The goal is a transverse speed of sound of 2.43 km/s, with a tolerance of 0.07 km/s, among 9 crystals that contain tantalum. We work through them one by one with SevenNet-0 calculations in SevenNet. Earlier calculations give us the volume per atom for each candidate. They are collected here:

```
candidate           volume per atom (Å³)
Hf6TaC7 (R-3m)                      12.4
TaAuO4 (P2/c)                       13.7
HfTaO4 (P4/mmm)                     10.7
TaAgPt3 (Cm)                        16.3
HfTaVC2 (R3m)                       12.8
Sc2TaNbO8 (C2)                      11.4
Ta2IrRuO8 (Cmmm)                    11.5
TaCo3Rh3W (P-4m2)                   13.5
Ca2TaSnO6 (P4/mmm)                  13.5
```

For crystals that contain tantalum, the volume per atom and the transverse speed of sound have mostly moved in opposite directions in earlier results: a larger volume per atom, a lower transverse speed of sound. That tells us where to look next. The first candidate is TaCo3Rh3W, which gives 2.04 km/s. The result is below the target, so we pick a crystal with a smaller volume per atom, namely Hf6TaC7 at 12.4 Å³, and get 3.37 km/s. The result is above the target, so we pick a crystal with a larger volume per atom, namely HfTaVC2 at 12.8 Å³, and get 2.47 km/s. That meets the target of 2.43 km/s within the tolerance, so this crystal is the answer. The search took three runs.